Calculations with PBEsol in VASP 6.6.1 are used to identify the biaxial strain in the (0001) plane that brings the volume per atom of AlGa3O6 (R3) to 9.688 Å³, within 0.020 Å³. The set of permitted settings comprises 0, +1, +2 and +3 % and nothing beyond these.

At 0 %, the first run produces a value of 9.430 Å³. It is known that stretching a crystal usually gives it more volume. As the value at this stage is too low, the search proceeds to +2 %, which gives 9.678 Å³. With this result the target of 9.688 Å³ is met within the tolerance, and the search is complete.